At which share of As replaced by P does the volume per atom of NbAs2 (C2/m) reach 15.635 Å³, within 0.100 Å³? I answer this with PBEsol calculations in VASP 6.6.1. Keep in mind that the calculations cover just 0, 25, 50, 75 and 100 %. Values in between were not computed.

I begin with 0 %, which yields 17.720 Å³. Because the first setting was already the last one available in its direction, a value that is too high leaves me with one side to search. I pick 25 % and obtain 17.126 Å³. I moved in the right direction but fell short, so the next run is at 50 %, further on. It gives 16.650 Å³.

The direction is right but the step was not large enough. I continue to 75 % and obtain 16.164 Å³. That step was in the right direction, though too small. At 100 %, further along, I get 15.602 Å³. Close enough: the search finishes here, after five runs in total. An interpolation between the runs gives about 98.5 % for exactly 15.635 Å³.